The aim is to find the biaxial strain in the (0001) plane at which the mean nearest-neighbour distance of Ge5C (P-62m) reaches 2.1013 Å within 0.0009 Å. Each run uses PET-MAD-S 1.6 in UPET 0.3.1. Only the settings -1, 0, +1 and +2 % are available for calculation.

The first run, at 0 %, gives 2.0890 Å. The search has so far given a value that is too low. We used the fact that stretching a crystal usually moves its atoms apart to choose the next setting. That setting is +2 %. The result is 2.1013 Å. This result matches the target of 2.1013 Å within the tolerance. The search ends here, after two runs.